The task is to find the biaxial strain in the (100) plane at which the strain normal to the plane of LiMg6MnO8 (P4/mmm) reaches -0.8 %, within 0.2 %, using PET-OMat-S calculations in UPET. Only the settings -2, -1, +1 and +2 % were available for the runs.

Starting at +2 %, the calculation gives -1.4 %. It is known that a crystal that is stretched in a plane usually gets thinner across it. With the current value too low, this points to +1 %, and the result there is -0.7 %. That result lies close enough to -0.8 %, so no further run is needed.